Tuning the minimum direct gap of Ba3ZrTi2O9 (P-3m1) by changing the shear strain between [0001] and [1-100]

Here we want to know what shear strain between [0001] and [1-100] brings the minimum direct gap of Ba3ZrTi2O9 (P-3m1) to 2.22 eV, within a tolerance of 0.01 eV. Each step is a calculation with PBEsol using VASP 6.6.1. For this question, the allowed settings are 0, +1.5, +3 and +4.5 %. A run at any other setting is not possible.

Our first try is at 0 %, and it gives 2.26 eV. The first run already used a setting at the end of the range, and its value came out too high. That leaves only the settings on one side of it, so the next run uses +1.5 %. It gives 2.22 eV. This result is close enough to the target of 2.22 eV, and the search stops here after two runs.